Using GPAW 26.7.0 at the PBE level, we search for the strain along [100] under uniaxial stress at which the volume per atom of AlGa2BAs4 (Pm) equals 21.11 Å³ within 0.01 Å³. In the present work, only the settings -1.5, -0.75, 0, +0.75 and +1.5 % were accessible to calculation.

An initial calculation at 0 % yields 21.09 Å³. The current value is too low. As stretching a crystal usually gives it more volume, the appropriate next setting is +1.5 %, for which the calculation returned 21.22 Å³.

The results at 0 % and +1.5 % bracket the target. A run at the intermediate setting +0.75 % gives 21.16 Å³. With the target of 21.11 Å³ falling between the results for 0 % and +0.75 %, and no further setting available between them, the search ends without a result inside the tolerance. The nearest value, 21.09 Å³, is obtained for 0 %. By linear interpolation, the target would correspond to approximately +0.21 %.